At which strain along [001] under uniaxial stress does the transverse strain of MgNi2P (Pnma) reach -0.128 %, within 0.030 %? This question is answered by calculations with PET-MAD-S 1.6 in UPET 0.3.1. Calculations can be carried out only at the following settings: -1, -0.5, +0.5 and +1 %.

The first run, at +1 %, gives -0.300 %. Because the current value is too low and a crystal that is stretched in one direction usually shrinks across it, the setting is moved accordingly. The run at -0.5 % gives 0.161 %.

A linear estimate from the last two runs places the target near +0.44 %. We therefore run at +0.5 %, the closest setting available, and obtain -0.148 %. With this value the target of -0.128 % is met within the tolerance, and the search is finished.

All of the runs discussed so far are collected in the following table, in the order of execution.

```
strain (%)  transverse strain (%)
1                          -0.300
-0.5                        0.161
0.5                        -0.148
```